**A crystal with the target maximum zone-centre phonon frequency without LO shift among crystals that contain mercury**

I looked for a crystal among 17 crystals that contain mercury whose maximum zone-centre phonon frequency without LO shift is 332 cm⁻¹, allowing 20 cm⁻¹ either way, using MACE-MPA-0 in MACE on one candidate at a time. For reference, here is the bulk modulus of every candidate from earlier calculations.

| candidate | structure | bulk modulus (GPa) |
|---|---|---|
| Zn2HgSeS2 | P3m1 | 54.1 |
| Mg2ZnHgO4 | P4/mmm | 135.9 |
| HgSiAsN | P3m1 | 86.4 |
| Hg3Sb2P4 | P-43m | 46.5 |
| HgSiSbN | P3m1 | 63.7 |
| Li4HgRh2Pb | R3m | 66.4 |
| MgZnHgO3 | P3m1 | 95.4 |
| SrHgPCl | Pmm2 | 22.3 |
| AlGaHg2O4 | P-3m1 | 124.0 |
| Cu2HgSiSe4 | I-42m | 57.0 |
| MnHg5Te4Se2 | Cm | 36.8 |
| CdHgC2O6 | R-3 | 80.2 |
| Al4FeHgSe8 | F-43m | 64.3 |
| MgHgTeSe | P3m1 | 37.6 |
| HfHgCO | P3m1 | 118.3 |
| Mg2HgSe2S | Imm2 | 45.6 |
| MgHgTe2 | P3m1 | 34.0 |

Among crystals that contain mercury, a higher bulk modulus has mostly gone with a higher maximum zone-centre phonon frequency without LO shift in earlier results, so I let that guide which candidate to try.

For Li4HgRh2Pb, the first candidate, I get 357 cm⁻¹.

To bring the value down I go to a lower bulk modulus: HgSiSbN at 63.7 GPa gives 732 cm⁻¹.

With HgSiSbN the value went the wrong way, contrary to the rule of thumb. The bulk modulus alone does not decide it, and I go on. To bring the value down I go to a lower bulk modulus: SrHgPCl at 22.3 GPa gives 327 cm⁻¹.

I stopped here, since this crystal fits the target of 332 cm⁻¹.